The question here concerns Mo (bcc): what pressure brings its longitudinal speed of sound to 6.674 km/s, give or take 0.010 km/s? Calculations with PBE, carried out in VASP 6.6.1, provide the answer. The settings available for the runs are limited to 0, 2.5, 5 and 7.5 GPa.

We begin at 0 GPa, where the calculation yields 6.438 km/s. With the first setting at the end of the range giving a value that is too low, there is only one direction left in which to look. The search therefore continues with 5 GPa, which yields 6.601 km/s. A straight line through the last two runs reaches the target at about 7.2 GPa. The nearest available setting is 7.5 GPa, and there the result is 6.676 km/s. Since this is within the tolerance, no further runs are needed, and the search ends after three runs.